Biaxial strain in the (0001) plane needed for the target strain normal to the plane of Al4SbAs3 (R3m)

Goal: the biaxial strain in the (0001) plane at which the strain normal to the plane of Al4SbAs3 (R3m) reaches -1.12 %, within 0.10 %. Calculations with PET-OMAD-S in UPET answer this. The available settings are limited to -2, -1, +1 and +2 %.

Starting at +1 % gives -0.54 %. So far the result is too high, and a crystal that is stretched in a plane usually gets thinner across it. The search therefore moves to +2 %, giving -1.07 %. The result meets the target of -1.12 % within tolerance, and the search is complete.